At which strain along [0001] under uniaxial stress does the mean nearest-neighbour distance of HfNbSi2C4 (P3m1) reach 1.957 Å, within 0.001 Å? Calculations with PBEsol in GPAW are used to find out. Only the settings -1.5, -0.75, 0, +0.75 and +1.5 % can be computed.

At -0.75 %, the starting point, the result is 1.950 Å. The current result is too low, and stretching a crystal usually moves its atoms apart. This points to 0 % as the next setting. The run there gives 1.953 Å.

A linear estimate from the last two results puts the target near +1.00 %. The closest setting available, +0.75 %, gives 1.957 Å. The target was 1.957 Å. This result is within the tolerance, so no further run is needed.

The following table summarises each run in turn, from first to last.

```
strain (%)  mean nearest-neighbour distance (Å)
-0.75                                     1.950
0                                         1.953
0.75                                      1.957
```